The task is to find the strain along [11-20] under uniaxial stress that gives Si7SnC8 (P3m1) a transverse strain of 0.687 %. The result may differ from the target by 0.060 %. Each run uses GFN1-xTB in tblite 0.8.0. The only settings that can be computed are -3, -1.5, +1.5 and +3 %.

The search starts at +1.5 %. The result is −0.319 %. The last value was too low. It is known that a crystal that is stretched in one direction usually shrinks across it. We therefore try −1.5 %. With this setting the result is 0.326 %. A linear estimate from the last two runs puts the target near −3.2 %. The closest setting that can be used is −3 %. The run there gives 0.650 %. The result falls inside the tolerance. The search is complete.

The table below gives each run in turn. The sequence matches the order of the work.

| strain (%) | transverse strain (%) |
|---|---|
| 1.5 | −0.319 |
| −1.5 | 0.326 |
| −3 | 0.650 |